**Screening crystals of three elements for a target band gap**

Which of 12 crystals of three elements has a band gap of 1.569 eV, within 0.200 eV? To find out, we calculate the band gap for one candidate after another with HSE06 in VASP. These calculations start from structures that had already been relaxed with r2SCAN. Below, each candidate is shown with its mean atomic mass, known beforehand.

| candidate | mean atomic mass (u) |
|---|---|
| InSiP (R3m) | 58.0 |
| PdPt3Te8 (R-3) | 142.7 |
| GaAgTe2 (F-43m) | 108.2 |
| LiMgAs (half-Heusler) | 35.4 |
| TaNbO5 (Pmc2_1) | 50.6 |
| Ag2AuSn3 (P6_3/mmc) | 128.1 |
| K2CuCl4 (P4/mmm) | 40.5 |
| ZnSiO3 (R3c) | 28.3 |
| Cd4TeS3 (P-43m) | 84.2 |
| Y3VO6 (P-62m) | 41.4 |
| LaNbO4 (P2/c) | 49.3 |
| In3AsN2 (Cmc2_1) | 74.6 |

To pick candidates, we rely on what earlier results for crystals of three elements show: those with a higher mean atomic mass mostly have a smaller band gap.

1. For Y3VO6, the first candidate, the calculation yields 2.388 eV.
2. The target lies below this value. The next crystal should have a higher mean atomic mass, and InSiP, at 58.0 u, is chosen. Its result is 1.514 eV.

This crystal meets the tolerance, and the search closes after two runs.